Which of these 9 crystals of space group Cmmm that contain silicon has a linear thermal expansion coefficient at 300 K of 7.70 ×10⁻⁶/K, within 0.20 ×10⁻⁶/K? To find out, we calculate the linear thermal expansion coefficient at 300 K candidate by candidate, with PBEsol in VASP. The following table gives the formation energy for each candidate, as obtained in earlier calculations.

| candidate | formation energy (eV/atom) |
|---|---|
| SrLaCu4Si4 | -0.516 |
| ScHfCo4Si4 | -0.849 |
| Si3SnO8 | -2.455 |
| ZrHfCo4Si4 | -0.866 |
| ScZrCo4Si4 | -0.874 |
| Si3GeO8 | -2.549 |
| LaYRu4Si4 | -0.907 |
| HfSi2SnO8 | -2.608 |
| ZrHfNi4Si4 | -0.869 |

To choose among the candidates, we use a trend seen in earlier results for crystals of space group Cmmm that contain silicon: those with a higher formation energy mostly show a larger linear thermal expansion coefficient at 300 K.

We begin with HfSi2SnO8, which gives 4.25 ×10⁻⁶/K. This is too low, so we turn to a crystal with a higher formation energy: LaYRu4Si4, whose formation energy is -0.907 eV/atom. It gives 6.65 ×10⁻⁶/K. The result is below the target. We therefore choose a candidate with a higher formation energy, namely SrLaCu4Si4 at -0.516 eV/atom, and obtain 12.00 ×10⁻⁶/K. From a linear estimate based on the last two runs, the target should lie at a formation energy near -0.830 eV/atom. The closest candidate left is ScHfCo4Si4, with -0.849 eV/atom. Its result is 7.70 ×10⁻⁶/K. The result lies within the tolerance, which makes this the crystal sought. No further candidates need to be checked.